**Search of crystals of three elements for a given effective hole mass**

Among 10 crystals of three elements, one with an effective hole mass of 0.46 mₑ, within 0.04 mₑ, is sought. Candidates are calculated one at a time with r2SCAN+D3(BJ) in VASP.

For each candidate, the band gap from earlier calculations is as follows.

| candidate | structure | band gap (eV) |
|---|---|---|
| ZnHgSe2 | P-4m2 | 0.389 |
| H8Se3C16 | P2_12_12_1 | 2.720 |
| CdH2O2 | P-3m1 | 2.245 |
| As3PS6 | Pm | 0.783 |
| HfSeS | P2_1/m | 1.044 |
| Si2SnC3 | P3m1 | 0.995 |
| MoTeS | R3m | 0.586 |
| NbBiC2 | P6_3mc | 0.554 |
| Hg2TeO4 | P2/c | 0.765 |
| GaTlS2 | P3m1 | 0.775 |

The choice is guided by earlier results for crystals of three elements: where the band gap is larger, the effective hole mass is mostly larger as well.

Starting with Hg2TeO4 gives 0.74 mₑ. This is too high, so a crystal with a smaller band gap comes next: NbBiC2, with 0.554 eV. It gives 0.43 mₑ. With the result inside the tolerance of the target, this crystal is the one sought. The search took two runs.